**Search among crystals of three elements for a target c-axis lattice thermal conductivity at 300 K**

Objective: a c-axis lattice thermal conductivity at 300 K of 27.7 W/(m K) ± 2.0 W/(m K) among 12 crystals of three elements. Method: PBEsol in VASP 6.6.1, one candidate per run.

For each candidate, the transverse speed of sound from earlier calculations is as follows.

```
candidate	structure	transverse speed of sound (km/s)
In5As3P2	R3m	2.32
In3AsP2	P-4m2	2.45
Zr2N2O	I4/mmm	3.00
GaBAs2	P-4m2	3.54
GePbC2	P-4m2	3.30
CsZnAs	P-6m2	2.06
GaB2P3	I-4m2	5.28
CdGeAs2	I-42d	2.28
Al2BP3	P3m1	4.69
Mg4ZnO5	I4/mmm	5.15
LiInS2	R-3m	2.93
ScInN2	P4/nmm	4.32
```

Guiding rule, from earlier results for crystals of three elements: the transverse speed of sound and the c-axis lattice thermal conductivity at 300 K mostly rise together, so a higher transverse speed of sound points to a higher c-axis lattice thermal conductivity at 300 K.

The first candidate is LiInS2. Its c-axis lattice thermal conductivity at 300 K comes out as 1.1 W/(m K). Too low. Moving to a higher transverse speed of sound, Al2BP3 (4.69 km/s) is calculated and yields 28.0 W/(m K). The search ends here with this crystal. Total: two runs.